At which pressure does the lattice parameter a of NdTaZnPbO6 (F-43m) reach 7.912 Å, within 0.010 Å? Calculations with PBE in VASP are used to answer this. Calculations are available at 0, 5, 10, 15 and 20 GPa and at no other settings.

The first run, at 15 GPa, gives 7.848 Å. So far the result is too low. It is known that pressure usually shortens the lattice parameters, and this points the search toward 5 GPa. The value there is 7.983 Å. A straight line through the last two runs reaches the target at about 10.3 GPa. The nearest available setting is 10 GPa, which gives 7.911 Å. With this result inside the tolerance, the search stops here, having taken three runs.